**Adjusting strain along [010] under uniaxial stress to reach a target volume per atom in Mg5CdTe6 (C2)**

Target for this series: a volume per atom of 25.74 Å³ for Mg5CdTe6 (C2), within 0.02 Å³, by adjusting the strain along [010] under uniaxial stress. Calculations are done with LDA in VASP. It should be recorded that runs were possible at -1, 0, +1 and +2 % and at no other settings.

The initial run at 0 % returned 25.85 Å³. Since the value so far is too high and stretching a crystal usually gives it more volume, the search continued with −1 %. This run gave 25.73 Å³.

The target is thus met within the tolerance, and the search concludes. For a result of exactly 25.74 Å³, interpolation between the runs indicates about −0.92 %.